Finding the pressure at which Ga2Fe3Co3C (P4mm) reaches a chosen lattice parameter c

The aim is a lattice parameter c of 7.086 Å for Ga2Fe3Co3C (P4mm), within 0.003 Å, by changing the pressure. Each setting was calculated with PBE, using Quantum ESPRESSO. Keep in mind that we can only run the calculations at 0, 1.5, 3, 4.5 and 6 GPa, so the answer has to be one of those settings.

The first run, at 4.5 GPa, gives 7.093 Å. The current result is too high, and pressure usually shortens the lattice parameters. Putting those two together, the next setting to try was 6 GPa. It gave 7.086 Å. That is within the tolerance, so the search stops here.